The task is to find the pressure at which Na6CdSn2 (C2/m) has a lattice parameter c of 8.3815 Å. A deviation of 0.0400 Å is allowed. Each run uses PBEsol in VASP. Only a fixed set of settings is available. These are 0, 2, 4 and 6 GPa.

We start at 0 GPa. The result is 9.2691 Å. The result so far is too high. We know that pressure usually shortens the lattice parameters. So the next run uses 2 GPa. It gives 8.8518 Å. A linear estimate from the last two runs points to about 4.3 GPa. We take the nearest setting, 4 GPa. The result is 8.5911 Å. Draw a straight line through the last two results. It meets the target near 5.6 GPa. The closest setting we can use is 6 GPa, which gives 8.3913 Å. This result matches 8.3815 Å within the tolerance. So the search is complete.